**Matching a target in-plane stress in NaLiPd6 (C2/m) by varying the biaxial strain in the (001) plane**

The target is an in-plane stress of −2.5 GPa for NaLiPd6 (C2/m), to within 0.3 GPa. Runs with r2SCAN in VASP at different values of the biaxial strain in the (001) plane are used to locate it. The available settings for this search are -2, -1, +1 and +2 %, so the answer has to be taken from these alone.

Starting at −2 %, we obtain −3.1 GPa. Because more stretching needs more tensile stress, a result that is too low tells us which side of the range to try next. We therefore choose +1 % and obtain 1.3 GPa.

The values at −2 % and +1 % lie on opposite sides of the target, so −1 % is chosen next. The result is −1.4 GPa. No available setting meets the tolerance. The neighbouring settings −2 % and −1 % give results on either side of the target of −2.5 GPa, but neither is close enough. The closer of the two is −2 %, at −3.1 GPa. A straight line between the two results reaches the target at about −1.6 %.